Strain along [001] under uniaxial stress as a means of setting the minimum direct gap of PbTiO3 (P4mm)

This section determines the strain along [001] under uniaxial stress at which PbTiO3 (P4mm) attains a minimum direct gap of 2.11 eV, within 0.01 eV, using PBEsol calculations carried out in GPAW. Calculations are available at -1, -0.5, 0, +0.5 and +1 % and at no other settings.

The first run, at 0 %, gives 2.20 eV.

This is too high. Since a single run does not show in which direction to move, a second run is made at -1 %. It gives 2.11 eV. With this result inside the tolerance, the search stops here, having taken two runs.